# The Debye temperature of crystals of space group P4/mmm that contain ruthenium and a search for a target value

Here the question is which of 10 crystals of space group P4/mmm that contain ruthenium has a Debye temperature of 467 K, within 5 K. To answer it, I calculate the Debye temperature with PET-OMat-S in UPET, one crystal at a time. The mean atomic mass of each candidate is already known and is listed below.

| candidate | mean atomic mass (u) |
|---|---|
| Al6CoPtRu4 | 68.3 |
| TiNb4Ru5 | 92.5 |
| Al7Cu2Ru5 | 58.7 |
| Fe2PtRu | 102.0 |
| HfTaRu4Si4 | 87.6 |
| TaNbRu2 | 119.0 |
| Al4CuRu | 45.4 |
| NiPt2Ru | 137.5 |
| MnAlRu6 | 86.0 |
| HfNbRu4Si4 | 78.8 |

I choose the next candidate using a trend from earlier results: in crystals of space group P4/mmm that contain ruthenium, a higher mean atomic mass mostly comes with a lower Debye temperature.

I begin the search with Fe2PtRu and obtain a Debye temperature of 376 K. The value falls short of the target, so I move to Al6CoPtRu4, whose mean atomic mass of 68.3 u is lower. The calculation gives 468 K. So this is the crystal the search was after, and I stop here.